### Screening films that contain arsenic by band gap

The task is to find, among 11 films that contain arsenic, one with a band gap of 1.653 eV ± 0.070 eV. Candidates are calculated one by one with LDA in Quantum ESPRESSO.

For each candidate, the mean nearest-neighbour distance is already known from earlier calculations. The values follow.

| candidate | crystal structure | film | mean nearest-neighbour distance (Å) |
|---|---|---|---|
| Al3In2As3P2(11-20) | R3m | 8.1 Å | 2.420 |
| Ga3AsP2(100) | I-4m2 | 3.9 Å | 2.286 |
| Al4SbAs3(10-10) | – | 14 Å, Sb at the surface | 2.449 |
| GaInSbAs(11-20) | P3m1 | 6.4 Å | 2.534 |
| Al4As3P(10-10) | – | 14 Å, P at the surface | 2.378 |
| GaInAsN(11-20) | R3m | 7.4 Å | 2.060 |
| Ga3SbAs2(10-10) | – | 10 Å, Sb at the surface | 2.443 |
| AlAs(10-10) | – | 14 Å, As at the surface | 2.412 |
| Sn2AsI(11-20) | R-3m | 6.4 Å | 2.878 |
| YVAs4(100) | Pmn2_1 | 5.3 Å | 2.513 |
| LiAsO3(11-20) | R-3 | 9.6 Å | 1.815 |

Earlier results on films that contain arsenic give a trend. Where the mean nearest-neighbour distance is larger, the band gap is mostly smaller. The choice of candidate follows it. The first calculation, for Al3In2As3P2(11-20), gives 1.101 eV. This is below the target. A candidate with a smaller mean nearest-neighbour distance is needed, and Ga3AsP2(100) (2.286 Å) is chosen. It gives 1.643 eV. This is the crystal that was sought. The search ends.